**The Young's modulus of crystals of space group R-3m and a search for a target value**

The task is to find, among 11 crystals of space group R-3m, a crystal whose Young's modulus is 69.1 GPa to within 4.0 GPa. I run SevenNet-0 calculations in SevenNet 0.13.0 for one candidate after another.

The following table lists the volume per atom for every candidate, as known from earlier calculations.

| candidate | volume per atom (Å³) |
|---|---|
| TiCrC2 | 9.159 |
| Zr3HfS8 | 20.428 |
| MnFeCo3Ni3 | 11.100 |
| ScAuO2 | 14.255 |
| Mg6As3P | 23.584 |
| CdSnF4 | 15.197 |
| Ni3SnPbS2 | 17.359 |
| LuAgF4 | 14.723 |
| Mg2GaIn3O8 | 12.709 |
| Sn2SeS | 26.430 |
| NaBiO2 | 15.575 |

Within crystals of space group R-3m, the earlier data show that a larger volume per atom usually means a lower Young's modulus. This guides which crystal I look at next.

I begin the search with Mg2GaIn3O8 and obtain a Young's modulus of 141.5 GPa. The result lies above the target. Next I take Ni3SnPbS2, with a larger volume per atom of 17.359 Å³, and obtain 55.4 GPa. A linear estimate based on the last two results points to a volume per atom of about 16.619 Å³. With 15.575 Å³, NaBiO2 is the closest candidate left. It gives 77.6 GPa. If the results so far and the search rule are right, the wanted crystal has a volume per atom between 15.575 Å³ and 17.359 Å³. I find no untried candidate in that range, so I end the search here. The closest I got was NaBiO2, at 77.6 GPa, against a target of 69.1 GPa.